For MgNi4Ge (P-6m2), the task is to tune the pressure until the mean nearest-neighbour distance is 2.3783 Å to within 0.0030 Å. The calculations were done with PET-OMat-S in UPET 0.3.1. The calculations can only be done at 0, 5, 10 and 15 GPa. Any answer has to come from that set.

I started at 10 GPa and got 2.3580 Å. The value so far is too low. Since pressure usually brings the atoms closer together, the next setting to try is 0 GPa, which gave 2.4028 Å. A straight-line fit to the last two runs points to about 5.5 GPa. The nearest setting is 5 GPa, with a result of 2.3789 Å. That sits within the tolerance of the target, so no further runs are needed. Total: three runs.